Question: at which biaxial strain in the (0001) plane does Al6Sb3As2P (P3m1) reach a density of 3.816 g/cm³, to within 0.006 g/cm³? The answer comes from LDA calculations run in SIESTA 5.4.2. Keep in mind that results exist only at 0, +0.75, +1.5 and +2.25 %.

We start at 0 %, which gives 3.904 g/cm³. The value so far is too high. Since stretching a crystal usually lowers its density, the next setting to try is +0.75 %, which gives 3.861 g/cm³. Drawing a straight line through the last two results puts the target near +1.53 %. The nearest setting we can use is +1.5 %, with a result of 3.819 g/cm³. That result is within the tolerance, which ends the search.